### Target density of Ta5NbN6 (Cm) by varying the pressure

At which pressure does the density of Ta5NbN6 (Cm) reach 13.49 g/cm³, within 0.04 g/cm³? Calculations with PET-MAD-S 1.6 in UPET 0.3.1 answer this. The calculations are limited to 0, 5, 10 and 20 GPa.

Starting at 0 GPa, we obtain 13.04 g/cm³. Because pressure raises the density, a result that is too low points to 10 GPa. That run gives 13.51 g/cm³. The target, 13.49 g/cm³, is met within tolerance, and the search ends.